**How the biaxial strain in the (100) plane sets the volume per atom of ZrHf6TaN8 (Fmm2)**

We look for the biaxial strain in the (100) plane that brings the volume per atom of ZrHf6TaN8 (Fmm2) to 11.73 Å³, with a tolerance of 0.02 Å³. The calculations use MACE-MPA-0 as implemented in MACE. Runs are only possible at the following settings: 0, +1, +2 and +3 %.

We start at +3 %, which gives 12.05 Å³. So far the value is too high. Since stretching a crystal usually gives it more volume, the next run moves to the side that this points to, with +1 %, and gives 11.73 Å³. This meets the tolerance, and the search ends here, having taken two runs in total.